The lattice parameter b of ZrHfCu2 (Pmma) as a function of pressure, and where it meets the target

At what pressure does the lattice parameter b of ZrHfCu2 (Pmma) come to 3.00 Å, within 0.01 Å? Calculations with MACE-MPA-0 in MACE 0.3.16 will settle this. It is worth stating the constraint explicitly: the only settings available for runs are 0, 4, 8 and 16 GPa.

We begin at 0 GPa and obtain 3.20 Å. The value so far is too high. Since pressure usually shortens the lattice parameters, the next setting should lie on the side this indicates, and so we take 4 GPa, which gives 3.14 Å. From a linear estimate based on the last two runs, the target should lie near 13.3 GPa. The run at 16 GPa, as close as the settings allow, gives 3.00 Å. This result is within the tolerance, so the search is finished.

The following table gathers the runs from the preceding steps, kept in their original order.

```
pressure (GPa)  b (Å)
0                3.20
4                3.14
16               3.00
```